The target is a mean nearest-neighbour distance of 1.575 Å for C (diamond), with a tolerance of 0.040 Å. The setting varied is the share of C replaced by Si. Each run uses MACE-MPA-0 in MACE. Runs were possible only at the settings 0, 25, 50, 87.5 and 100 %.

The first run, at 87.5 %, gives 2.124 Å. The value is too high. A single run cannot show the trend, so we also run at 100 %. That gives 2.367 Å. A linear estimate from the last two points puts the target near 59 %. We run at 50 %, the closest setting available. The result is 1.899 Å.

By a linear estimate, the target lies at roughly 15 %. The run is made at 25 %, the nearest available setting. It returns 1.695 Å. The last two runs suggest, on a straight line, a setting of about 10 %. The closest available choice is 0 %, which gives 1.549 Å. The tolerance is met, and the search stops after five runs.